# Searching crystals that contain lithium for a target effective electron mass

The question is which of 13 crystals that contain lithium has an effective electron mass of 0.749 mₑ, within 0.040 mₑ. We calculate the effective electron mass one candidate at a time with r2SCAN in VASP 6.6.1. For each candidate, the minimum direct gap from earlier calculations is listed below.

<table>
<tr><th>candidate</th><th>minimum direct gap (eV)</th></tr>
<tr><td>LiNO3 (R-3c)</td><td>3.919</td></tr>
<tr><td>Li2GeN2 (I4/mmm)</td><td>2.587</td></tr>
<tr><td>LiSbS3 (R3c)</td><td>0.782</td></tr>
<tr><td>Li3SbS4 (I-43m)</td><td>2.321</td></tr>
<tr><td>Li3P (P6_3/mmc)</td><td>2.518</td></tr>
<tr><td>Li2SnF6 (P-31m)</td><td>6.308</td></tr>
<tr><td>KLi2Sb (Heusler)</td><td>2.192</td></tr>
<tr><td>Li4SO (P-43m)</td><td>3.552</td></tr>
<tr><td>LiTaO3 (Fd-3m)</td><td>3.630</td></tr>
<tr><td>LiTiSnBiO6 (R3)</td><td>2.636</td></tr>
<tr><td>Li4MgP2 (R-3m)</td><td>1.268</td></tr>
<tr><td>Li2MgSnS4 (Pc)</td><td>3.085</td></tr>
<tr><td>Li2HgSiTe4 (I-42m)</td><td>1.159</td></tr>
</table>

Within crystals that contain lithium, the effective electron mass is mostly larger when the minimum direct gap is larger, based on earlier results. We lean on that here.

The first candidate is Li3SbS4, and its effective electron mass comes out at 1.224 mₑ. That is too high, so we move to a crystal with a smaller minimum direct gap: Li4MgP2, at 1.268 eV. It gives 0.228 mₑ. A linear estimate from the last two points lands at about 1.819 eV for minimum direct gap. The closest remaining candidate is KLi2Sb (2.192 eV), which gives 0.467 mₑ. No hit this time. With a target of 0.749 mₑ and the rule we searched by, the minimum direct gap we need lies between 2.192 eV and 2.321 eV, and none of the untried candidates falls inside it. This is after three runs. The closest value on record is KLi2Sb's, 0.467 mₑ.